The task is to find the thickness of a film with (100) faces for which the band gap of AlInP2 (P-4m2) equals 1.30 eV, allowing 0.02 eV. Runs are done with r2SCAN in GPAW. Calculations are limited to the settings 6, 10, 14 and 18 Å.

The first calculation, at 10 Å, comes out at 1.24 eV.

The value is too low, but a single run gives no direction. Tried 14 Å next and got 1.29 eV. Inside the tolerance, so search finished. Total: two runs.